Question: which of 11 crystals of space group P-4m2 has a band gap of 2.0 eV, within 0.1 eV? The band gap is calculated with vdW-DF-C09 in SIESTA, one candidate at a time. A relaxation with PBEsol preceded these calculations.

The mean atomic mass of each candidate is already known:

```
candidate    mean atomic mass (u)
HfSnO4                      60.20
Ta6AlPt                    163.47
ScAlN2                      24.99
HfGeO4                      52.52
Ba2Mg4PbSb3                 94.44
GaAlP2                      39.66
AlInP2                      50.94
AlPtMo6                     99.72
HfSiO4                      45.10
AlPtW6                     165.64
GaAlN2                      31.18
```

Earlier data on crystals of space group P-4m2 help here. Those with a higher mean atomic mass tend to have a smaller band gap. So the mean atomic mass points to the next candidate. The search begins with AlPtMo6, whose band gap is 0.0 eV. The value falls short. The choice moves to a lower mean atomic mass: ScAlN2, at 24.99 u. It gives 2.0 eV. ScAlN2 gives 2.0 eV. This meets the target of 2.0 eV. The search took two runs.